The question is which biaxial strain in the (001) plane gives Al2Ga3InN6 (Cm) a band gap of 2.823 eV, with a tolerance of 0.007 eV. HSE06@PBE calculations in GPAW 26.7.0 settle it. The structures used here had earlier been relaxed with r2SCAN. The available settings are -1, 0, +1 and +2 %. No other setting can be run.

First, 0 %: the run gives 2.864 eV.

That is too high, and one run does not show which way to go, so a second run follows at +2 %. It gives 2.760 eV.

Drawing a straight line through the last two results puts the target near +0.8 %. The run at +1 %, the nearest setting, gives 2.819 eV.

That result is within the tolerance, and the search stops after three runs.

The table below lists every run described above, in the order in which they were made.

| strain (%) | band gap (eV) |
|---|---|
| 0 | 2.864 |
| 2 | 2.760 |
| 1 | 2.819 |